The question is which biaxial strain in the (001) plane brings the minimum direct gap of MgSb2O6 (P4_2/mnm) to 1.15 eV, within 0.02 eV. Calculations with PBE in VASP answer it. The available settings are limited to -1.5, 0, +1.5 and +3 %.

Starting at 0 %, the calculation gives 1.03 eV.

Since the value is too low and a single run gives no direction, the next run is at -1.5 %. Result: 1.16 eV.

The result lies within tolerance. Total: two runs.

By interpolation, the value 1.15 eV is reached at about -1.38 %.